Goal: find which of 9 crystals with the half-Heusler structure has an isotopically pure lattice thermal conductivity at 300 K of 11.0 W/(m K), within 0.6 W/(m K). The isotopically pure lattice thermal conductivity at 300 K is calculated for one candidate at a time with PBEsol in VASP. From earlier calculations, transverse speed of sound for each candidate is as follows.

| candidate | transverse speed of sound (km/s) |
|---|---|
| ZrCoAs | 3.4 |
| YNiBi | 2.5 |
| ZrCoBi | 2.6 |
| TiPtSi | 2.9 |
| ScAuSn | 2.3 |
| TiCoSb | 3.3 |
| ZrPtGe | 2.5 |
| TaCoSn | 2.8 |
| YNiSb | 2.9 |

For crystals with the half-Heusler structure, earlier calculations found a higher isotopically pure lattice thermal conductivity at 300 K mostly where the transverse speed of sound is higher. The next candidate is picked on that basis. The search begins with TaCoSn, whose isotopically pure lattice thermal conductivity at 300 K is 21.8 W/(m K). Since the value is too high, ScAuSn is tried next for its lower transverse speed of sound of 2.3 km/s. It gives 11.3 W/(m K). The search ends here, with this crystal as the answer.